Aim: find the share of Hf replaced by Zr at which Y2Hf2O7 (Fd-3m) has a density of 7.42 g/cm³, within 0.10 g/cm³, using SevenNet-l3i5 in SevenNet 0.13.0. The only available settings are 0, 25, 50, 75 and 100 %.

First run at 50 %: 6.30 g/cm³. That is too low, and one run does not show which way to go, so a second run follows at 25 %: 6.83 g/cm³. Right direction, not far enough. Next is 0 %, which gives 7.37 g/cm³. This is within tolerance of the target, so the search ends.